Calculations with LDA, performed in CP2K 2026.2, were used to establish at which thickness of a film with (100) faces the electron affinity of ZnAlNO (Pca2_1) came to 3.574 eV within a tolerance of 0.020 eV. The atomic positions and cell shapes were taken from an earlier relaxation with HSE06. No settings other than 5.5, 8.2, 11 and 13.7 Å could be used for the runs.

At 13.7 Å, the initial calculation yielded 4.066 eV. Because the opening run sat at an extreme of the range and its result exceeded the target, the search continued from the one side left open. Setting 8.2 Å was tried next and yielded 4.016 eV.

Continuing in the same direction, the next calculation was carried out at 5.5 Å and gave 3.579 eV. As this was within the tolerance, the search stopped at that point.